At which biaxial strain in its plane does NbSnSe4 (single layer) reach a work function of 5.58 eV, within 0.01 eV? We answer this with r2SCAN calculations in VASP. Only the settings 0, +1, +2 and +3 % are available for runs.

First, at +3 %: 5.69 eV.

Since the opening run used a limiting setting and its value was too high, only one side is left to try. Running +2 % next gives 5.63 eV.

From a straight line through the two latest results, the target should lie near +1.2 %. The closest setting, +1 %, gives 5.57 eV.

This lies within the tolerance of the target, so the search ends after three runs.